**Screening crystals that contain silicon by bulk modulus**

Which of 16 crystals that contain silicon has a bulk modulus of 148.72 GPa, within 6.00 GPa? The bulk modulus is calculated with r2SCAN in GPAW, one candidate at a time. For each candidate, the volume per atom was obtained in earlier calculations. The values are collected here.

| candidate | volume per atom (Å³) |
|---|---|
| SiC (zinc blende) | 10.39 |
| NbSi (Cmmm) | 15.72 |
| SiSe2 (I-42d) | 26.32 |
| Li2ZnSiS4 (I-4) | 19.44 |
| Si2Ge5C (P-42m) | 19.16 |
| SiSn (P-6m2) | 27.09 |
| LiPd2Si (Heusler) | 13.00 |
| SiGe (Pmma) | 21.47 |
| ZnSiBiSb (I2_12_12_1) | 28.80 |
| Sr2Si (antifluorite) | 37.05 |
| Si3Sn (P3m1) | 23.50 |
| SiSn (rock salt) | 22.14 |
| Si5Ge3 (P-43m) | 21.14 |
| Si3Ge (P3m1) | 20.81 |
| SrSi2 (P4_132) | 23.41 |
| Ga4SiGeSe2 (I-4) | 23.56 |

Earlier results for crystals that contain silicon show that those with a larger volume per atom mostly have a lower bulk modulus, and this guides the choice.

First, Li2ZnSiS4 is calculated, giving 48.32 GPa. With the value below the target, SiC is chosen for its smaller volume per atom of 10.39 Å³. It yields 225.75 GPa. From a linear estimate based on the last two results, the target lies near a volume per atom of 14.32 Å³. We take LiPd2Si (13.00 Å³) and get 152.65 GPa. This crystal matches the target of 148.72 GPa within the tolerance, so it is the one we were looking for.